### Selecting a crystal by elastic constant C11 from crystals that contain niobium

This section looks among 9 crystals that contain niobium for one whose elastic constant C11 lies within 10.00 GPa of 498.00 GPa. Each candidate was calculated in turn with PBEsol in the unnamed code. The table below lists the volume per atom of each candidate, taken from earlier calculations.

| candidate | structure | volume per atom (Å³) |
|---|---|---|
| NbCo6W | P-6m2 | 11.3 |
| Nb2SbC | P6_3/mmc | 15.5 |
| NbAl3Ni2 | P4/mmm | 13.2 |
| Nb2Cr2CN | P4mm | 11.1 |
| NbAl | P4/mmm | 16.4 |
| TiTa2NbGe4 | I-4m2 | 17.4 |
| Hf2TaNbC4 | P4/mmm | 11.5 |
| Sr2NbAlO6 | P4/mmm | 11.9 |
| NbCu | NiAs type | 16.0 |

Earlier results show a tendency among crystals that contain niobium: a larger volume per atom mostly goes with a lower elastic constant C11. This served as a guide for the choice. A first calculation for Nb2Cr2CN gave 540.50 GPa. The value was too high. Sr2NbAlO6 has a larger volume per atom (11.9 Å³) and gave 359.18 GPa. I estimated the required volume per atom at about 11.3 Å³ with a straight line through the last two points. NbCo6W, at 11.3 Å³, was the closest match left and gave 491.79 GPa. Its value matches the target of 498.00 GPa within the tolerance, so this is the crystal I was looking for.